The question is at which share of Ge replaced by Si the density of PdPtGe2 (Pmc2_1) reaches 10.83 g/cm³, within 0.08 g/cm³. Calculations with PBEsol in GPAW 26.7.0 answer it. The only settings that can be computed are 0, 25, 50, 75 and 100 %.

A first calculation at 100 % yields 10.05 g/cm³. The first run was made at a setting at one end of the range, and its value was too low, so only settings on one side remain. The next run therefore uses 50 %, which gives 10.85 g/cm³. This is within the tolerance of the target. The search stops here.